At which share of Cl replaced by Br does Mg2PCl (P-6m2) have a band gap of 2.95 eV? Tolerance 0.03 eV. Runs use GLLB-SC in GPAW 26.7.0. Note on geometry. Relaxed earlier with PBEsol, a different method. Settings are limited to 0, 33.3, 66.7 and 100 %. Other values cannot be run.

Initial setting 33.3 %. Got 3.24 eV. Too high. One run does not show which way to go. Second run at 66.7 %: 3.05 eV. Right direction, not far enough. Next: 100 %. It gives 2.89 eV. No setting meets the target. The target of 2.95 eV lies between the results for 66.7 % and 100 %. Neither result is within the tolerance. The closest is 100 %, with 2.89 eV. A straight line between the two results reaches 2.95 eV at about 88 %.